**The minimum direct gap of crystals that contain antimony and the closest match to a target**

A minimum direct gap of 2.15 eV, within 0.10 eV, is the target for a search among 12 crystals that contain antimony. The calculations use HSE06@PBE in GPAW, one candidate after another. Structural relaxation preceded these calculations and used rev-vdW-DF2.

The mean atomic mass of each candidate is already known:

```
candidate,mean atomic mass (u)
Ge2BiSbTe5 (P3m1),124
AlB3SbN3 (Imm2),28
Ge2Sb2S5 (P-3m1),61
AlSbO3 (P4mm),39
NbSn2SbO6 (Pmm2),55
Y2GeSb2Te7 (P3m1),116
GeBi3SbS7 (P3m1),87
Ge2BiSbSe5 (P3m1),97
B6SbN5 (R32),21
HgSbI2N (Amm2),118
B5SbN6 (Cm),22
Ge2Sb4Te5Se3 (Cm),108
```

For crystals that contain antimony, earlier results link a higher mean atomic mass to a smaller minimum direct gap in most cases. The choice of the next candidate follows this trend.

Starting with B5SbN6, the result is 4.28 eV. Since the value lies above the target, Ge2BiSbSe5 is chosen next for its higher mean atomic mass of 97 u. It yields 0.51 eV. The last two results, joined by a straight line, call for a mean atomic mass near 64 u. Among those left, Ge2Sb2S5 (61 u) is closest. It gives 0.70 eV. The result is too low. A crystal with a lower mean atomic mass follows, AlB3SbN3 at 28 u, and gives 2.52 eV. By a linear estimate, the target lies at a mean atomic mass of about 35 u. The next candidate is AlSbO3, nearest at 39 u, with a result of 2.98 eV. The result for AlSbO3 moved away from the target, against the rule of thumb, so the mean atomic mass is not all that counts. Since the value lies above the target, NbSn2SbO6 is chosen next for its higher mean atomic mass of 55 u. It yields 2.14 eV. The result lies within the tolerance, so this crystal is the one sought. The search took six runs.